### Strain along [100] under uniaxial stress as a means to set the uniaxial stress of Nb2Mo5 (Fmmm)

For Nb2Mo5 (Fmmm), the uniaxial stress is to reach 1.3 GPa, within 0.3 GPa. The strain along [100] under uniaxial stress needed for this is found with CHGNet 0.3.0 calculations in the chgnet package. The available runs are limited to -2, -1, +1 and +2 %.

The first setting is +2 %. It gives 2.1 GPa.

So far the value is too high. It is known that more stretching needs more tensile stress. The search therefore moves to −1 %, which gives −1.3 GPa.

By a linear estimate from the last two runs, the target lies at about +1.3 %. The next run is at +1 %, the closest setting. It gives 1.1 GPa.

With this, the target is reached. Three runs were needed in total.